Problem: find one of 12 crystals of four elements with an effective electron mass of 0.43 mₑ, allowing 0.01 mₑ. Calculations use optB88-vdW in VASP, one candidate at a time. Structural relaxation was carried out separately, with PBEsol, prior to these calculations. The band gap of each candidate is known from earlier calculations and is listed below.

| candidate | structure | band gap (eV) |
|---|---|---|
| LaNbPb2O6 | Fm-3m | 1.610 |
| Y2Al3Ga3N8 | Pm | 2.366 |
| Sc2AlGaO6 | P-6m2 | 3.266 |
| ZrSnPb2O6 | I4/m | 2.413 |
| YAlGaN3 | Cm | 1.857 |
| ScInSi2O7 | C2 | 3.664 |
| LaYAl2O6 | P4/mmm | 3.261 |
| MgGePN | P3m1 | 1.374 |
| MgCu2SnS4 | I-4 | 0.380 |
| SiGe4SnN8 | Pm | 1.801 |
| HfZn2SnO6 | R3 | 2.771 |
| BaHfAl2O6 | P4/mmm | 2.134 |

The choice is guided by a trend seen in earlier results for crystals of four elements: a larger band gap mostly comes with a larger effective electron mass.

A first calculation, for Y2Al3Ga3N8, yields an effective electron mass of 0.26 mₑ.

The result is below target, so a larger band gap is called for. Sc2AlGaO6 has 3.266 eV and comes out at 0.58 mₑ.

Linear estimate from the last two points: a band gap of about 2.844 eV. The closest remaining candidate is HfZn2SnO6, at 2.771 eV, which gives 0.30 mₑ.

A linear estimate based on the last two runs points to a band gap of about 3.001 eV. LaYAl2O6, at 3.261 eV, is the nearest remaining choice and gives 0.54 mₑ.

The search for a crystal with 0.43 mₑ ends without a match. The rule and the results so far place the required band gap between 2.771 eV and 3.261 eV. No untried candidate has band gap in this range. The closest of the computed values was that of LaYAl2O6, namely 0.54 mₑ.